# Target ionisation energy among films with (11-20) faces

Which of 16 films with (11-20) faces has an ionisation energy of 5.01 eV, within 0.10 eV? The ionisation energy is calculated with PBE in VASP 6.6.1, one candidate at a time. The table lists the band gap of every candidate, as known from earlier calculations.

| candidate | crystal structure | film | band gap (eV) |
|---|---|---|---|
| CsGeBr3(11-20) | R3m | 12.0 Å | 2.241 |
| Al3In2SbAs4(11-20) | R3m | 8.5 Å | 1.119 |
| In4BiSbP2(11-20) | – | 9 Å, Bi at the surface | 0.798 |
| Al4GaSbAs4(11-20) | R3m | 4.1 Å | 1.746 |
| Ga5AsP4(11-20) | R3m | 5.9 Å | 0.477 |
| RbLaCl4(11-20) | R-3m | 7.6 Å | 3.919 |
| CsSbF6(11-20) | R-3 | 8.2 Å | 5.133 |
| Li3P(11-20) | P6_3/mmc | 4.2 Å | 0.831 |
| Zn2CdO3(11-20) | P3m1 | 8.4 Å | 0.881 |
| CaZrPN(11-20) | R3m | 5.3 Å | 1.170 |
| CdSnP2(11-20) | R3m | 4.2 Å | 1.349 |
| Al2InSb3(11-20) | P3m1 | 4.5 Å | 1.331 |
| K4NaCl5(11-20) | R-3m | 8.8 Å | 4.335 |
| HfAlN2F(11-20) | P-6m2 | 10.0 Å | 0.492 |
| Si2Pb(11-20) | P3m1 | 4.2 Å | 0.594 |
| SnPb4Se3S2(11-20) | R-3m | 6.5 Å | 0.161 |

Guide: for films with (11-20) faces, earlier results show a higher ionisation energy mostly where the band gap is larger.

RbLaCl4(11-20) comes first and yields 7.09 eV.

Too high, hence Al4GaSbAs4(11-20), with band gap 1.746 eV, which is smaller. It gives 5.44 eV.

The last two results, joined by a straight line, point to a band gap near 1.180 eV. CaZrPN(11-20), at 1.170 eV, comes nearest and gives 4.06 eV.

A linear estimate places the target near a band gap of 1.567 eV. Of the remaining candidates, CdSnP2(11-20) (1.349 eV) is closest and yields 5.52 eV.

To come down, the search turns to a smaller band gap: Al2InSb3(11-20) (band gap 1.331 eV) yields 5.03 eV.

The result meets 5.01 eV within the tolerance, and this crystal is the one looked for.